Calculations with PET-OMat-S in UPET are used to find, among 13 crystals that contain lithium, one with a Debye temperature of 191.52 K within 20.00 K. Each calculation treats a single candidate. For all candidates the mean atomic mass is available in advance. It is listed below.

| candidate | structure | mean atomic mass (u) |
|---|---|---|
| Li2Zn2AsP | R3m | 41.8 |
| NaLiIn2Se4 | C222_1 | 71.9 |
| LiVTe2 | R-3m | 78.3 |
| Li2ZrMoO6 | R3 | 29.7 |
| CsLiAu2S2 | C2/m | 99.7 |
| CaLiGa | P-6m2 | 38.9 |
| Li2LaPb | Heusler | 90.0 |
| Na3LiGe8N12 | Cm | 34.4 |
| Li3FeN2 | Ibam | 17.4 |
| Li2Sc2Sn | P4/mbm | 44.5 |
| Li12CrMoN8 | P-4m2 | 15.6 |
| Li3TaTe2Se2 | Cmm2 | 76.9 |
| Li3SbSe3 | R-3 | 54.2 |

Among crystals that contain lithium, a higher mean atomic mass has mostly gone with a lower Debye temperature in earlier results, and the choice is made accordingly.

Na3LiGe8N12 is calculated first and gives 589.27 K. Since the value is too high, the search moves to a higher mean atomic mass and takes LiVTe2 (78.3 u), which yields 181.83 K. With this result the search among the crystals is complete, after two runs.